# Strain along [11-20] under uniaxial stress needed for a chosen Fermi velocity in CrNiTe2 (P-3m1)

The Fermi velocity of CrNiTe2 (P-3m1) should come to 3.88 ×10⁵ m/s, within 0.01 ×10⁵ m/s. I search over the strain along [11-20] under uniaxial stress, with PBEsol in VASP. Runs are possible at -3, -1.5, 0, +1.5 and +3 % only.

I start at 0 %. It gives 3.91 ×10⁵ m/s. The value is too high, and one run gives no direction. Second run at -1.5 %: 3.92 ×10⁵ m/s. A straight line through the last two runs reaches the target at about +4.5 %. The nearest setting available is +3 %, which gives 3.84 ×10⁵ m/s. The results at 0 % and +3 % bracket the target. At +1.5 %, between them, I get 3.88 ×10⁵ m/s. That meets the target of 3.88 ×10⁵ m/s, and I end the search.